Searching crystals of space group I-4m2 that contain oxygen for a chosen band gap

Here is our question. Which of 12 crystals of space group I-4m2 that contain oxygen has a band gap of 2.11 eV, within 0.10 eV? We calculate the band gap for one candidate at a time, using PBEsol in the unnamed code. For each candidate, the formation energy has been calculated before. These values are collected below.

| candidate | formation energy (eV/atom) |
|---|---|
| TiWO4 | -2.467 |
| TiSiO4 | -2.890 |
| NbGaO4 | -2.327 |
| TiGeO4 | -2.394 |
| SrCu4PbO4 | -1.018 |
| VSbO4 | -1.761 |
| CsKOs4O12 | -1.292 |
| TiSnO4 | -2.360 |
| Cs2TeSeO8 | -0.839 |
| ZrHfTi2O8 | -3.238 |
| Th2SiGeO8 | -3.124 |
| LuScNb2O8 | -3.017 |

We can use earlier results for crystals of space group I-4m2 that contain oxygen. In these, a higher formation energy usually comes with a smaller band gap. So the formation energy helps us choose.

The search starts at LuScNb2O8. There the band gap is 3.59 eV. The result is above what we want. We turn to NbGaO4, which has a higher formation energy of -2.327 eV/atom. Its calculation gives 1.83 eV. A straight line through the last two results puts the target at a formation energy of about -2.437 eV/atom. Of the remaining candidates, TiWO4 comes nearest (-2.467 eV/atom), and it gives 0.00 eV. With TiWO4, we got further from the target. The rule of thumb did not work here. Other things besides the formation energy matter. The search goes on. Since the value falls short of the target, the next candidate should have a lower formation energy. The calculation for TiSiO4, whose formation energy is -2.890 eV/atom, gives 2.15 eV. This is the crystal we were looking for. The search stops here.